Screening films with (010) faces for a target ionisation energy

This section reports on a search among 14 films with (010) faces for one with an ionisation energy of 5.664 eV, with a tolerance of 0.080 eV. Each candidate is calculated in turn with HSE06 in VASP. All calculations start from structures that had previously been relaxed with PBE.

The table below records the band gap of the candidates, taken from earlier calculations.

\begin{tabular}{lrrr}
\hline
candidate & crystal structure & film & band gap (eV) \\
\hline
Ge2TeS(010) & Cm & 4.0 Å & 1.71 \\
YSc2N3(010) & Immm & 9.4 Å & 1.18 \\
Al3SbAsP(010) & Imm2 & 4.1 Å & 2.10 \\
GeSe2(010) & Fdd2 & 22.1 Å & 1.98 \\
AlGa2As2N(010) & Imm2 & 3.8 Å & 1.52 \\
Na2Au2TeSe(010) & Amm2 & 9.3 Å & 2.85 \\
ScInS3(010) & Cm & 7.6 Å & 2.53 \\
KCdCl3(010) & Pnma & 4.1 Å & 5.63 \\
P2Te3(010) & Pnma & 3.8 Å & 1.97 \\
Ga3SbP2(010) & Imm2 & 18.2 Å & 1.16 \\
Cd3TeSeS(010) & Cm & 8.8 Å & 2.31 \\
AlBN2(010) & – & 10 Å, Al at the surface & 3.22 \\
Sb4Te3Se3(010) & C2/m & 8.3 Å & 1.47 \\
MgSiN2(010) & Pna2\_1 & 9.7 Å & 4.14 \\
\hline
\end{tabular}

The choice among the candidates draws on earlier results for films with (010) faces, in which those with a larger band gap mostly also have a higher ionisation energy.

The search started from GeSe2(010), for which the calculated ionisation energy is 6.420 eV.

As the value is too high, the search moved to a smaller band gap, taking YSc2N3(010) (1.18 eV). The outcome was 3.887 eV.

From a linear estimate through the last two points, a band gap of about 1.74 eV is expected to meet the target. Ge2TeS(010), with 1.71 eV, lies closest, and it gave 5.466 eV.

Joining the last two results by a straight line gives a band gap of about 1.78 eV for the target. Among those left, P2Te3(010) (1.97 eV) is nearest, and its result was 5.513 eV.

The search now ends without a result. According to the results so far and the rule that directed the search, a band gap between 1.97 eV and 1.98 eV would be needed. None of the candidates not yet tried has a value in that range. The closest result belongs to P2Te3(010), with 5.513 eV.